## Screening sheets that contain hafnium for a given ionisation energy

We look for an ionisation energy of 6.1 eV, within 0.1 eV, among 15 sheets that contain hafnium. Each candidate is calculated in turn with PBE+D3(BJ) in GPAW 26.7.0. Here are the mean nearest-neighbour distances of all candidates, taken from earlier calculations.

| candidate | form | mean nearest-neighbour distance (Å) |
|---|---|---|
| Hf2Se3S | 3 layers | 2.60 |
| HfSn2Se6 | 2 layers | 2.70 |
| Hf3Se2S4 | 2 layers | 2.57 |
| ZrHf4Se10 | 2 layers | 2.67 |
| Zr2Hf3S10 | single layer | 2.55 |
| Zr2HfSnSe8 | 2 layers | 2.67 |
| ZrHfSe2S2 | 2 layers | 2.59 |
| Zr2HfSe6 | single layer | 2.68 |
| ZrHf3Se3S5 | single layer | 2.58 |
| HfTiS4 | 2 layers | 2.45 |
| HfS2 | parallel, S over S | 2.54 |
| HfSe2 | 5 layers | 2.67 |
| Hf3TiS8 | single layer | 2.50 |
| Zr2HfTiS8 | single layer | 2.43 |
| ZrHfSe4 | 4 layers | 2.67 |

Earlier results for sheets that contain hafnium show that those with a larger mean nearest-neighbour distance mostly have a lower ionisation energy. This guides the choice of the next candidate. First calculated: ZrHf3Se3S5, giving 5.8 eV. Too low, so a smaller mean nearest-neighbour distance is wanted next. Hf3TiS8, with 2.50 Å, gives 6.2 eV. Since this lies within the tolerance, the search ends with this crystal.